Searching crystals that contain carbon for a target transverse speed of sound

We want to find, among 9 crystals that contain carbon, one with a transverse speed of sound of 1.566 km/s give or take 0.080 km/s. Each candidate is calculated in turn using VASP 6.6.1 with PBE. Earlier calculations give the volume per atom of all candidates, collected in the following table.

| candidate | structure | volume per atom (Å³) |
|---|---|---|
| ZrSi5C6 | P31m | 11.336 |
| Mg2Se3C2O3 | C2 | 20.565 |
| HfWC2 | P4/mmm | 11.347 |
| Ru3GaC | Pm-3m | 13.000 |
| ZrNbC2 | P4/mmm | 12.088 |
| TaVC | P3m1 | 12.530 |
| TaNbC | P3m1 | 14.066 |
| Ga2CO | P3m1 | 12.828 |
| MoC | rock salt | 10.426 |

For crystals that contain carbon, earlier calculations suggest that as volume per atom rises, transverse speed of sound tends to fall. The choice of the next candidate follows this trend. We start with MoC, which gives 4.308 km/s. The result is above the target. Next is TaNbC, whose volume per atom is larger at 14.066 Å³, and it comes out at 3.329 km/s. That is too high, so we move to a crystal with a larger volume per atom: Mg2Se3C2O3, at 20.565 Å³. It gives 1.593 km/s. Since the value is within the tolerance, this is the crystal the search was meant to find.